Which of the crystals that contain aluminium has the wanted minimum optical phonon frequency

The target is a minimum optical phonon frequency of 46 cm⁻¹, within 8 cm⁻¹. There are 11 crystals that contain aluminium to choose from. Candidates are calculated one by one, using TPSS in VASP. Earlier calculations give the volume per atom of each candidate. The table lists them.

```
candidate	structure	volume per atom (Å³)
Al2SbAs	P-4m2	26.45
GaAlSb2	P-4m2	29.66
AlAs	wurtzite	23.25
Al2Ru	I4/mmm	13.83
Al2SbAs	R3m	26.49
Al2Pd	antifluorite	17.24
AlSb	wurtzite	29.90
YAlN2	R-3m	11.52
Al2Pt	antifluorite	17.32
MgAlSe2I	P2/m	28.06
ScAlN2	R-3m	9.96
```

The choice is guided by earlier results. In crystals that contain aluminium, the volume per atom and the minimum optical phonon frequency mostly move in opposite directions. A larger volume per atom points to a lower minimum optical phonon frequency. Al2SbAs (R3m) is calculated first. The result is 59 cm⁻¹. That is too high. So the next crystal should have a larger volume per atom. The choice is MgAlSe2I, with a volume per atom of 28.06 Å³. It gives 46 cm⁻¹. This is the crystal we were looking for.